This search identifies, among 11 crystals that contain gallium, a crystal whose effective electron mass equals 0.14 mₑ within 0.01 mₑ, calculating one candidate at a time (rSCAN, GPAW). All crystal structures had been relaxed with r2SCAN prior to these calculations.

Previously calculated band gaps of the candidates are given below.

| candidate | structure | band gap (eV) |
|---|---|---|
| GaF3 | R-3c | 5.91 |
| Al2Ga2SbAs3 | Pmm2 | 0.77 |
| Ga4In2As3P3 | Cm | 0.92 |
| Al2Ga6AsP7 | P3m1 | 1.62 |
| Ga4SbAs3 | Pmm2 | 0.49 |
| Ga5As3P2 | Imm2 | 1.44 |
| YGa5N6 | P-3m1 | 0.97 |
| AlGa3Sb2P2 | Cm | 0.41 |
| Ga2CdSe4 | I-4 | 1.92 |
| AlGaIn2As4 | P-42m | 0.71 |
| AlGa2In3P6 | Pm | 1.56 |

Among crystals that contain gallium, a larger band gap has mostly gone with a larger effective electron mass in earlier results, and this guides the search.

We start with Ga2CdSe4, whose effective electron mass comes out as 0.16 mₑ.

Too high. A smaller band gap is needed, so Al2Ga6AsP7 (band gap 1.62 eV) is calculated, giving 0.30 mₑ.

Al2Ga6AsP7 departs from the expected trend, moving away from the target. Factors beyond the band gap matter, and the search continues. To lower the result, the next candidate has a smaller band gap: AlGa3Sb2P2 at 0.41 eV, yielding 0.12 mₑ.

Linear estimation suggests a band gap of about 0.54 eV. Among those left, Ga4SbAs3 (0.49 eV) is closest, with a result of 0.04 mₑ.

Contrary to the rule of thumb, Ga4SbAs3 moved the result away from the target. The band gap alone does not decide, and the search goes on. Since the value lies below the target, we turn to AlGa2In3P6, whose band gap is larger at 1.56 eV. It gives 0.13 mₑ.

This crystal fulfils the requirement, and the search is complete after five runs.